In this exercise we look for the share of Se replaced by S at which GaCuSe2 (P4/mmm) has a lattice parameter c of 5.1303 Å, within 0.0090 Å. The calculations are done with PBEsol in VASP. In this exercise the calculations can be carried out only at the settings 0, 25, 50, 75 and 100 %, so the answer must be chosen from among these values.

A first calculation at 25 % yields 5.1510 Å. We are above the target and do not yet know the direction to move in, so we calculate at 75 % as well and get 4.9447 Å.

The target therefore lies between the results at 25 % and 75 %, so the next run is at 50 %, which lies between them. It gives 5.1283 Å. The result is within the tolerance of the target, so we stop here, having made three runs. Interpolation between the calculated points puts the setting for exactly 5.1303 Å at roughly 47.8 %.

The following table brings the runs together in the order in which they were made, so the steps of the exercise can be followed at a glance.

```
share replaced (%)   c (Å)
25                  5.1510
75                  4.9447
50                  5.1283
```